## Selecting from crystals of space group Pm by density

Among 12 crystals of space group Pm, one with a density of 6.276 g/cm³, within 0.100 g/cm³, is sought. Candidates are calculated one at a time with PET-MAD-S 1.6 in UPET 0.3.1.

The known mean atomic masses of the candidates are listed below.

| candidate | mean atomic mass (u) |
|---|---|
| YScAl4N6 | 27.2 |
| Si3Pb3Sb8 | 120.0 |
| Al2Ga3In2BP8 | 47.0 |
| AlGa2InSbAs3 | 78.5 |
| Si5Sn3C4 | 45.4 |
| In4SbAs2P | 95.2 |
| Ca4Cl5F3 | 32.9 |
| Pd2Te2SeS | 96.5 |
| AlGa2InBi2As2 | 106.1 |
| Al2GaIn5Sb2N6 | 64.1 |
| Al3Ga3As5N | 56.6 |
| In4TeS3 | 85.4 |

Within crystals of space group Pm, mean atomic mass and density mostly rise together in earlier results, with a higher mean atomic mass giving a higher density. This guides which candidate comes next.

The first calculation, for Pd2Te2SeS, gives 7.300 g/cm³. The result is too high. Next is Al2GaIn5Sb2N6, whose mean atomic mass is lower at 64.1 u, and it gives 6.212 g/cm³. This crystal is the one that was looked for, so the search ends here.